# Share of As replaced by Sb required for a specified formation energy in Al2Ga4As3P3 (Cm)

For Al2Ga4As3P3 (Cm), the share of As replaced by Sb is varied until the formation energy equals -0.37 eV/atom within 0.01 eV/atom. Each run is a PBE calculation in Quantum ESPRESSO. The accessible settings are limited to 0, 33.3, 66.7 and 100 %.

The first run, at 66.7 %, gives -0.32 eV/atom. This is above the target. One run does not show which direction to go, so a second run is made at 100 %. It gives -0.26 eV/atom. From a straight line through the two latest results, the target falls at roughly 39 %. The closest available setting is 33.3 %. It yields -0.37 eV/atom. This satisfies the tolerance, so no further runs are needed. Total: three runs.

The table below lists every run described above, in order of execution.

```
share replaced (%),formation energy (eV/atom)
66.7,-0.32
100,-0.26
33.3,-0.37
```